For Ge2N2O (Cmc2_1), the band gap should come to 2.059 eV, within 0.007 eV. Calculations with PBEsol in Quantum ESPRESSO 7.5 determine the thickness of a film with (110) faces needed. Calculations are available only at the following settings: 4.9, 9.8, 14.8 and 19.7 Å.

The search begins at 14.8 Å, with a result of 2.026 eV. The result falls short of the target. A second run at 9.8 Å, needed to find the direction, yields 1.958 eV. Reversing direction, the run at 19.7 Å gives 2.058 eV. With this value inside the tolerance, no further runs are needed.